**Screening crystals of space group P3m1 for a target minimum optical phonon frequency**

Calculations with PBEsol in VASP were run on one candidate at a time to find which of 11 crystals of space group P3m1 had a minimum optical phonon frequency of 40.29 cm⁻¹, within 2.00 cm⁻¹.

For each candidate, mean nearest-neighbour distance was available from earlier calculations and is shown here.

| candidate | mean nearest-neighbour distance (Å) |
|---|---|
| Al2InN3 | 1.922 |
| B3BiSbAs | 2.176 |
| ZrHf3Al2C2 | 2.437 |
| Sc2AlInN4 | 2.022 |
| Cd4SeS3 | 2.540 |
| MgHgSe2 | 2.601 |
| Mg2Zn2Se3S | 2.438 |
| HgPb2TeS2 | 2.735 |
| MgZn3Te4 | 2.645 |
| MgHgS2 | 2.479 |
| MgHgO2 | 2.029 |

In earlier results for crystals of space group P3m1, a lower minimum optical phonon frequency was mostly found where the mean nearest-neighbour distance was larger. This trend guided the search.

The first calculation, for Cd4SeS3, gave 32.07 cm⁻¹.

The result was below the target, so the next candidate had a smaller mean nearest-neighbour distance. This was Mg2Zn2Se3S (2.438 Å), which gave 39.81 cm⁻¹.

Its result lay close enough to the target of 40.29 cm⁻¹, so this was the crystal that was looked for.